# Matching a target minimum direct gap within crystals that contain aluminium

A crystal is sought among 11 crystals that contain aluminium whose minimum direct gap lies within 0.1 eV of 1.0 eV. The candidates are calculated in turn with PBE, run in VASP 6.6.1.

Values of mean nearest-neighbour distance, known from earlier calculations, are as follows for each candidate.

| candidate | mean nearest-neighbour distance (Å) |
|---|---|
| Al3InAs4 (Amm2) | 2.501 |
| Al3GaSb4 (R3m) | 2.696 |
| Li2AlGaO4 (C222_1) | 1.834 |
| Sc2AlIn3N6 (P1) | 2.037 |
| AlPO4 (I-4) | 1.573 |
| Y2Sc2AlN5 (R3m) | 2.282 |
| Al2Ga2C3 (R-3m) | 1.991 |
| La2LuAlO6 (Cm) | 2.080 |
| Ba2TaAlO6 (Fm-3m) | 2.172 |
| Al5In2Sb2As5 (R3m) | 2.526 |
| Al3BiO6 (Cm) | 1.878 |

For crystals that contain aluminium, earlier results suggest that a larger mean nearest-neighbour distance usually comes with a smaller minimum direct gap, so the choice follows that trend.

For Ba2TaAlO6, chosen first, the result is 3.5 eV.

The last value is too high. Choosing a larger mean nearest-neighbour distance leads to Al3GaSb4, with a mean nearest-neighbour distance of 2.696 Å, which gives 0.5 eV.

A linear estimate places the target near a mean nearest-neighbour distance of 2.609 Å. The next candidate is Al5In2Sb2As5 (2.526 Å), the closest of those remaining, with a result of 0.3 eV.

The rule of thumb fails for Al5In2Sb2As5, whose result moved away from the target. The mean nearest-neighbour distance is a guide, not a complete description, and further candidates are needed. Since the value falls short of the target, we turn to a crystal with a smaller mean nearest-neighbour distance, Y2Sc2AlN5 (2.282 Å). Its result is 1.0 eV.

The search ends here after four runs: this crystal meets the target.